This problem asks for the biaxial strain in the (001) plane that brings the volume per atom of Sc2GaIn3N6 (Cm) to 11.80 Å³, within 0.03 Å³. Each run is a PET-MAD-S 1.6 calculation in UPET. Calculations can be carried out only at the following settings: -2.4, -1.2, 0, +1.2 and +2.4 %.

Starting at 0 %, the calculation gives 11.63 Å³. The current value is too low. It is known that stretching a crystal usually gives it more volume, so the search continues with +2.4 %, which yields 11.98 Å³. Taking the last two runs and assuming a straight line, the target is expected near +1.2 %. The nearest possible setting is +1.2 %, and it gives 11.80 Å³. This lies within the tolerance of the target value, and no further runs are needed.